### Tuning the density of In2BiF (P4/nmm) through the biaxial strain in the (001) plane

Using GPAW 26.7.0 with PBE+D3(BJ), we search for the biaxial strain in the (001) plane at which the density of In2BiF (P4/nmm) equals 7.72 g/cm³ to within 0.02 g/cm³. For this question, results are available only for -2.4, -1.6, -0.8 and 0 %.

A first run at 0 % gives a value of 7.47 g/cm³. We know that stretching a crystal usually lowers its density. With the current value too low, this points to −1.6 % as the next setting, and the run there gives 7.67 g/cm³. The last step went the right way but not far enough, so we go further, to −2.4 %. This gives 7.78 g/cm³. Since the neighbouring settings −2.4 % and −1.6 % give results on either side of the target of 7.72 g/cm³, and both fall outside the tolerance, the search cannot succeed with the settings available. The nearer result belongs to −1.6 %, at 7.67 g/cm³. Linear interpolation between the two suggests a setting of about −1.96 %.